# Finding a crystal with a set effective electron mass among crystals that contain tantalum

Goal: find, among 13 crystals that contain tantalum, a crystal whose effective electron mass is 0.58 mₑ give or take 0.07 mₑ. Method: mBJ, code: VASP, one crystal per run. We did not relax the structures again here. They come from an earlier relaxation with PBEsol.

Before starting, it helps to have the minimum direct gap of each candidate at hand. These values come from earlier calculations:

| candidate | structure | minimum direct gap (eV) |
|---|---|---|
| LuScTa2O8 | P2 | 5.40 |
| TaSbO5 | P2/m | 2.56 |
| YTaO4 | I4_1/amd | 5.83 |
| TaNbAg2O6 | R-3 | 1.69 |
| Ta2O5 | C2/c | 4.57 |
| YTaO4 | P2_1 | 4.60 |
| LiTaNbHO6 | R3 | 4.07 |
| LuYTa2O8 | P2 | 5.59 |
| YTaO4 | P2/c | 5.57 |
| LuTa2AlO8 | P2 | 5.24 |
| Sc3TaO7 | C222_1 | 4.71 |
| TaSbO5 | Amm2 | 2.98 |
| TaAlGe2O6 | Fm-3m | 2.89 |

Earlier results for crystals that contain tantalum show that those with a larger minimum direct gap mostly have a larger effective electron mass. We use this to guide the choice among the candidates.

We begin with TaSbO5 (P2/m) and obtain 0.49 mₑ. That is too low, so next we take a crystal with a larger minimum direct gap: TaAlGe2O6, whose minimum direct gap is 2.89 eV. It gives 0.34 mₑ. The value for TaAlGe2O6 moved the wrong way, which shows that the minimum direct gap is not the whole story. We keep going. Since we fell short, we look for a larger minimum direct gap. TaSbO5 (Amm2), at 2.98 eV, gives 0.54 mₑ. That meets the target of 0.58 mₑ within the tolerance, and the search stops here.